The question was which of these 8 crystals of space group P3m1 has a bulk modulus of 290.5 GPa, give or take 5.0 GPa. I ran the candidates one by one with PET-OMAD-S in UPET. These are the formation energies from earlier calculations, one per candidate.

| candidate | formation energy (eV/atom) |
|---|---|
| MgSnPbSe3 | -0.7175 |
| AlIn5Sb4P2 | -0.0865 |
| Al2GaSb2P | -0.2058 |
| In8Sb4AsP3 | -0.0901 |
| LuYGaN3 | -1.1656 |
| Al2InBiAs2 | -0.1451 |
| Al2GaAs3 | -0.3893 |
| HfTiWN3 | -1.2806 |

For crystals of space group P3m1, earlier results show a clear trend. A higher formation energy usually means a lower bulk modulus. So I picked candidates with that in mind.

Al2InBiAs2 came first, with a result of 51.8 GPa. Too low. Next was HfTiWN3, with a lower formation energy of -1.2806 eV/atom. The result was 288.8 GPa. The answer is HfTiWN3, with 288.8 GPa. I needed two runs in total.